### Setting the volume per atom of W2Sn2Se5S3 (P3m1) by variation of pressure

Calculations (PBE+D3(BJ), VASP 6.6.1) are used to find at which pressure the volume per atom of W2Sn2Se5S3 (P3m1) equals 19.42 Å³, to within 0.10 Å³. The available settings are limited to 0, 2, 4, 6 and 8 GPa.

At 6 GPa, 19.20 Å³ is obtained.

The value so far is too low. Since pressure lowers the volume per atom, the next setting was taken on the side this indicates: 4 GPa, which gave 19.69 Å³.

The search ends without a match. 4 GPa and 6 GPa are adjacent settings whose results bracket the target of 19.42 Å³, yet both fall outside the tolerance. 6 GPa comes closest, at 19.20 Å³. Linear interpolation between them gives about 5.1 GPa for the target.